# Minimum direct gap among crystals that contain nitrogen

We have 10 crystals that contain nitrogen. We want one whose minimum direct gap is 2.031 eV, give or take 0.200 eV. Candidates are calculated one by one with G0W0@PBE in VASP 6.6.1. Before these calculations, each crystal structure had been relaxed with PBEsol. The table below gives the known mean atomic mass of each candidate.

```
candidate  structure  mean atomic mass (u)
AlB2N3         I-4m2                 15.10
GaInN2        P6_3mc                 53.14
ScBN2            R3m                 20.95
YSc2GaN4      I4/mmm                 38.07
ScAlGa2N4      P-42m                 33.43
Li2CN2        I4/mmm                 10.78
Y3GaN4          P3m1                 49.06
WN2         P6_3/mmc                 70.62
RbN3          P4/mmm                 31.87
MgSnN2          R-3m                 42.76
```

We use a rule from earlier results for crystals that contain nitrogen. A higher mean atomic mass usually comes with a smaller minimum direct gap. This guides the choice. We begin with RbN3. It gives 6.726 eV. The result is above the target. We move to GaInN2, with a higher mean atomic mass of 53.14 u. Its result is 0.832 eV. A straight line through the last two results puts the target at a mean atomic mass of about 48.81 u. Of the candidates left, Y3GaN4 comes nearest, at 49.06 u, and it gave 1.834 eV. This is the crystal we were looking for.